Candidates from crystals of space group P-3m1 for a given density of states near the Fermi level

Target: a density of states near the Fermi level of 0.661 states/eV per atom, within 0.020 states/eV per atom, for one of 14 crystals of space group P-3m1. Calculations are done one at a time with rVV10 in the unnamed code.

Each candidate already has a calculated volume per atom. These are:

```
candidate  volume per atom (Å³)
Sr2Bi2Te5                  38.2
B2AsN                      11.9
VSe2                       20.8
MnGa2S4                    21.3
ScBP2                      15.5
WSn2S6                     21.9
Ti2Pb2Te5                  30.1
Ca2Bi2Te5                  36.3
CrTe2                      26.7
NbSe2                      22.7
Ti2CCl2                    15.8
B2SbN                      13.3
AlBAs2                     16.6
In2Ge2S5                   22.8
```

For crystals of space group P-3m1, earlier results link a larger volume per atom with a higher density of states near the Fermi level in most cases. Candidates are picked with this in mind.

Run 1 is Ti2CCl2. Result: 0.325 states/eV per atom. To bring the value up, CrTe2 is chosen (volume per atom 26.7 Å³, larger). Result: 0.529 states/eV per atom. By a straight-line estimate the target lies at a volume per atom of about 33.8 Å³. Next is Ca2Bi2Te5 (36.3 Å³), the closest left: 0.721 states/eV per atom. Since the value is too high, a crystal with a smaller volume per atom is chosen next. This is Ti2Pb2Te5, with 30.1 Å³, and it gives 0.662 states/eV per atom. That matches. Search done after four runs.